We ask at which pressure the mean nearest-neighbour distance of Te (P3_121) reaches 2.8731 Å, within 0.0010 Å, and answer this with calculations using PET-OMat-S+D3(BJ) in UPET. We restrict the runs to 0, 1.5, 3 and 4.5 GPa, and no intermediate settings are computed.

The first run, at 0 GPa, gives 2.8869 Å. The value so far is too high. Since pressure usually brings the atoms closer together, the search moves to 3 GPa, which gives 2.8674 Å. The two most recent runs define a straight line that meets the target at about 2.1 GPa. The run at 1.5 GPa, the nearest available setting, gives 2.8732 Å. The value now falls within the tolerance, which ends the search after three runs.

All of these runs appear in the following table, in the order in which they were carried out.

\begin{tabular}{lr}
\hline
pressure (GPa) & mean nearest-neighbour distance (Å) \\
\hline
0 & 2.8869 \\
3 & 2.8674 \\
1.5 & 2.8732 \\
\hline
\end{tabular}